I look among 10 crystals that contain manganese for one with a formation energy of -0.6988 eV/atom, within 0.0800 eV/atom. Each candidate is calculated separately with PBEsol in VASP. Here is the mean nearest-neighbour distance of each candidate, as known from previous calculations.

| candidate | mean nearest-neighbour distance (Å) |
|---|---|
| MnFe2Co2Ni7 (Amm2) | 2.44 |
| V3Mn3SnPb (P-6m2) | 2.52 |
| LiMn2O4 (spinel) | 1.92 |
| Mn5Se8 (C2/m) | 2.41 |
| MnSnSbN (P3m1) | 2.14 |
| MnSnO3 (R3c) | 2.06 |
| VMnP2 (P-3m1) | 2.31 |
| NbMnB2O6 (R-3) | 1.53 |
| MnAlFeNi (F-43m) | 2.45 |
| Mn4Al5Ni (P4/mmm) | 2.54 |

In earlier results for crystals that contain manganese, the mean nearest-neighbour distance and the formation energy mostly rise together: a larger mean nearest-neighbour distance usually means a higher formation energy. I let this guide the search.

The first candidate is MnSnO3, and its formation energy comes out as -1.5731 eV/atom.

Since the value is too low, I move to MnFe2Co2Ni7, whose mean nearest-neighbour distance is larger at 2.44 Å. The result is -0.0578 eV/atom.

A straight line through the last two results puts the target at a mean nearest-neighbour distance of about 2.28 Å. Of the candidates left, VMnP2 comes nearest (2.31 Å), and it gives -0.7488 eV/atom.

With this result I have found the crystal I was looking for.